Finding the strain along [0001] under uniaxial stress that gives Na4HgP2 (R-3m) a chosen transverse strain

Our question: at what strain along [0001] under uniaxial stress does the transverse strain of Na4HgP2 (R-3m) reach −0.13 %, within 0.03 %? We answer it with PBEsol calculations in VASP. Runs are possible at -1.5, -0.75, +0.75 and +1.5 %, and at no other setting.

We start at −0.75 %. The result is 0.14 %. So far the value is too high. Since a crystal that is stretched in one direction usually shrinks across it, the search moves to +0.75 %. That run gives −0.13 %. This is close enough to the target of −0.13 %. We stop here.